Which of 11 crystals that contain strontium attains a formation energy of -2.661 eV/atom, within a tolerance of 0.090 eV/atom? Candidates are calculated in turn, at the MACE-MPA-0 level in MACE.

The table below lists the mean nearest-neighbour distance of each candidate, taken from calculations carried out previously.

```
candidate,structure,mean nearest-neighbour distance (Å)
SrSi2,CdI2 type,2.6734
SrCaZr2Nb4O16,C2,1.9760
Sr3Nb2SnO9,P4/mmm,2.2111
BaSrNi2S6,P-3m1,2.4722
BaSr2Nb3O9,P4/mmm,2.2082
BaSrPb2O6,Fm-3m,2.3386
SrMgTaAlO6,F-43m,2.0739
Sr2TiRuO6,P4/mmm,2.1277
Ba3SrTa2In2O12,I4mm,2.1954
SrTiSnPbO6,P4/mmm,2.1610
BaSrTi2O6,Fm-3m,2.1600
```

The choice is guided by earlier results for crystals that contain strontium, in which the formation energy is mostly higher where the mean nearest-neighbour distance is larger.

We begin with SrSi2, which gives -0.374 eV/atom.

To lower the result, a candidate with a smaller mean nearest-neighbour distance is needed, and Ba3SrTa2In2O12 (2.1954 Å) is calculated next, giving -2.762 eV/atom.

The two most recent results, taken as lying on a straight line, indicate a mean nearest-neighbour distance of approximately 2.2156 Å. Sr3Nb2SnO9, with 2.2111 Å, is closest to this and yields -2.715 eV/atom.

This crystal therefore meets the requirement, and the search is complete.